### Finding the biaxial strain in the (0001) plane at which Ti2SnC (P6_3/mmc) reaches a given mean nearest-neighbour distance

In this exercise we look for the biaxial strain in the (0001) plane at which Ti2SnC (P6_3/mmc) has a mean nearest-neighbour distance of 2.3556 Å, within 0.0010 Å. The calculations are done with PET-MAD-S 1.6 in UPET 0.3.1. We are restricted to the settings -0.8, 0, +0.8 and +1.6 %, and no other runs can be performed.

Starting at 0 %, we find 2.3475 Å. So far the value is too low. Since stretching a crystal usually moves its atoms apart, the next setting should lie on the side that corrects this, and we therefore try +0.8 %, which gives 2.3550 Å. That is close enough to 2.3556 Å to meet the tolerance, and the search is therefore finished.